We ask at which biaxial strain in the (001) plane the mean nearest-neighbour distance of InTe (C2/m) reaches 2.890 Å within 0.002 Å, and answer this with PBE+D3(BJ) calculations in Quantum ESPRESSO 7.5. We compute this quantity only at -1.5, -0.75, 0, +0.75 and +1.5 %.

The search begins at 0 %, which yields 2.878 Å. Because stretching a crystal usually moves its atoms apart and the present value is too low, we choose +1.5 % as the next setting. It gives 2.896 Å.

Drawing a straight line through the two latest results places the target at about +1.00 %. At the nearest setting, +0.75 %, we find 2.887 Å. The results for +0.75 % and +1.5 % enclose the target of 2.890 Å, but the available settings do not allow a closer approach. The nearest result comes from +0.75 % and equals 2.887 Å. Linear interpolation gives an estimate of about +1.00 % for the target.